I wanted the pressure at which CdSnO2 (P4/nmm) has a volume per atom of 18.681 Å³, to within 0.080 Å³. To find it, I ran PBEsol in VASP. I have 0, 1.5, 3, 4.5 and 6 GPa to choose from when setting up runs, and nothing in between.

At 0 GPa the result is 19.580 Å³. The result so far is too high. Since pressure lowers the volume per atom, I moved to 1.5 GPa, which gives 19.097 Å³. By a straight line through the two latest results the target lies at about 2.8 GPa. At 3 GPa, the closest available, I get 18.695 Å³. The target of 18.681 Å³ is met within the tolerance, and the search stops.